## Tuning the band gap of TaNbO5 (Pmm2) by biaxial strain in the (001) plane

Calculations with PBE in Quantum ESPRESSO 7.5 are used to find at which biaxial strain in the (001) plane the band gap of TaNbO5 (Pmm2) equals 1.705 eV, within 0.007 eV. Calculations are available only at -1, 0, +1 and +2 %.

A first run at 0 % yields 1.668 eV. The value is too low, and a single run does not tell which direction to take, so a second run follows at +2 %, giving 1.569 eV. A linear estimate from the two latest runs gives about -0.7 %. Running at -1 %, the closest available setting, yields 1.702 eV. This meets the target of 1.705 eV within the tolerance, which ends the search.